### Selection from crystals with the cubic perovskite structure by Young's modulus

The search covers 10 crystals with the cubic perovskite structure, with a target Young's modulus of 100 GPa and a tolerance of 3 GPa. Calculations are made with PET-MAD-S 1.6 in UPET, one candidate at a time. The table below lists the formation energy of every candidate, as obtained in earlier calculations.

| candidate | formation energy (eV/atom) |
|---|---|
| RbMgF3 | -3.5665 |
| MgAuF3 | -2.4041 |
| CsSnF3 | -2.6239 |
| NaMgF3 | -3.4886 |
| CsPbF3 | -2.7241 |
| KMgF3 | -3.6049 |
| BaNaF3 | -3.6363 |
| BaCuF3 | -2.8424 |
| ZnTlF3 | -2.3756 |
| CsMgF3 | -3.4771 |

Earlier results for crystals with the cubic perovskite structure show that those with a higher formation energy mostly have a lower Young's modulus. This is used to guide the choice of candidates.

BaCuF3 is calculated first, giving 41 GPa. Too low. A lower formation energy is chosen next, that of BaNaF3 (-3.6363 eV/atom), which yields 98 GPa. This matches 100 GPa within the tolerance, so the search is concluded with this crystal.